### Crystals that contain arsenic: search for a given mean nearest-neighbour distance

Goal: find among 13 crystals that contain arsenic a crystal whose mean nearest-neighbour distance is 2.5862 Å, within 0.0200 Å. Each candidate was calculated separately with SevenNet-0 in SevenNet 0.13.0.

We used the known mean atomic mass of the candidates, listed here.

```
candidate    structure  mean atomic mass (u)
Ga4AsP3           R-3m                  55.8
Ga5Sb2As3          R3m                  81.7
YScAl2As4       I4/mmm                  60.9
In2AsP            Pmm2                  83.9
KMg3ZnAsO3        Amm2                  33.4
Al5InSbAs4P         Cm                  58.5
In5Sb2As2P         R3m                  99.8
CrPtAs           P-62m                 107.3
BaZnAsF         P4/nmm                  74.2
Co2As2PCl         P2_1                  55.7
Mg4As2S           P3m1                  39.9
GaSb2As3          P3m1                  89.7
GaInSbAs            Pm                  95.3
```

Earlier results had shown that, for crystals that contain arsenic, the mean atomic mass and mean nearest-neighbour distance mostly rise together, a higher mean atomic mass going with a larger mean nearest-neighbour distance. This informed the choice. The search began with In5Sb2As2P. Its mean nearest-neighbour distance was 2.6995 Å. Since the result was too high, we chose Ga5Sb2As3, with a lower mean atomic mass (81.7 u). Its result was 2.5204 Å. A linear estimate gave about 88.3 u for the mean atomic mass. The closest candidate left was GaSb2As3, with 89.7 u, and it came out at 2.6134 Å. A straight line through the last two results put the target at a mean atomic mass of about 87.4 u. The nearest remaining candidate was In2AsP (83.9 u), which gave 2.6010 Å. It was within the tolerance, so this crystal was the one sought and the search stopped.